### Screening crystals of space group R3m for a target refractive index

Which of 9 crystals of space group R3m has a refractive index of 2.3, within 0.1? The refractive index is calculated with PBEsol in VASP, one candidate at a time.

Values of band gap for all candidates are available from previous calculations:

| candidate | band gap (eV) |
|---|---|
| NbAg3TeS3 | 1.4 |
| TaCu3Se3S | 1.6 |
| Y2ScGaN4 | 0.5 |
| YAlN2 | 1.8 |
| AgCSN | 2.1 |
| Al2O3 | 4.1 |
| Ca3AsPO8 | 4.4 |
| TiSnPb2O6 | 2.6 |
| NbCu3Se3S | 1.4 |

In earlier results for crystals of space group R3m, the refractive index is mostly lower when the band gap is larger. This relation is used to select the next candidate.

First, TaCu3Se3S is calculated. Its refractive index is 2.7.

Too high. Moving to a larger band gap, the next candidate is TiSnPb2O6 (2.6 eV), with a result of 2.6.

This is above the target, so the next candidate has a larger band gap: Al2O3, with a band gap of 4.1 eV. It gives 1.8.

The search ends without a match. From the results so far and the rule that guided the search, the wanted crystal should have a band gap between 2.6 eV and 4.1 eV, but none of the untried candidates lies in that interval. The closest result was that of TiSnPb2O6, at 2.6.